For NbAlO4 (Cmmm), the biaxial strain in the (001) plane is to be found at which the mean nearest-neighbour distance equals 1.945 Å within 0.001 Å. Runs are made with PBE in VASP 6.6.1. Calculations are available only at the settings -1, 0, +1 and +2 %.

The initial run is carried out at 0 % and gives 1.959 Å. A value that is too high has been obtained up to this point. Given that stretching a crystal usually moves its atoms apart, the next run is made at -1 %. The result is 1.946 Å. With this result inside the tolerance, the search is complete after two runs.